Screening crystals that contain gold by minimum direct gap

The task: find, among 11 crystals that contain gold, a crystal whose minimum direct gap equals 1.37 eV to within 0.10 eV. GLLB-SC calculations in GPAW handle one candidate at a time. All structures were relaxed with PBE before these calculations.

We start from the known mean atomic mass of all candidates:

| candidate | structure | mean atomic mass (u) |
|---|---|---|
| AuSn2AsO6 | Pmm2 | 61 |
| AlAuAsI | R3m | 106 |
| AuHO2 | Pmn2_1 | 57 |
| Na4Au2SbAs | Amm2 | 85 |
| AuSn2BiO6 | Pmm2 | 74 |
| Na2YAuCl6 | Fm-3m | 54 |
| NaAuF4 | I4/mcm | 49 |
| Na5AuSO2 | P4/mmm | 42 |
| K3Au3Sb2 | R-3m | 119 |
| AuSn2PO6 | Pmm2 | 56 |
| Li7AuO4 | R-3m | 26 |

We let earlier results guide the choice: for crystals that contain gold, the minimum direct gap is mostly smaller where the mean atomic mass is higher.

First we compute AuSn2PO6 and find a minimum direct gap of 1.55 eV.

We need a higher mean atomic mass and take AuSn2AsO6, with 61 u. It returns 1.83 eV.

The rule of thumb fails for AuSn2AsO6: its result moves away from the target. The mean atomic mass is not all that counts, and the search continues. We need a higher mean atomic mass and take AuSn2BiO6, with 74 u. It returns 2.18 eV.

The result for AuSn2BiO6 moves away from the target, against the rule of thumb, so the mean atomic mass is not all that counts. The search continues. Since the value is too high, we choose Na4Au2SbAs, with a higher mean atomic mass of 85 u, and obtain 1.34 eV.

The result satisfies the target 1.37 eV, so the search ends here. It takes four runs.